Search over biaxial strain in the (001) plane for LuNi2Si2 (I4/mmm). Target mean nearest-neighbour distance: 2.4002 Å within 0.0010 Å. Each run is an r2SCAN calculation in VASP 6.6.1. The available settings are -3, -2, -1 and 0 %. No others can be run.

Starting point: -3 %. Result: 2.3934 Å. The result is too low. From physics, stretching a crystal usually moves its atoms apart. That points to -1 % as the next setting. -1 % gives 2.4080 Å. The last two points on a straight line give about -2.1 % for the target. The run goes to -2 %, the nearest option, and gives 2.4004 Å. This is close enough. The search is complete after three runs.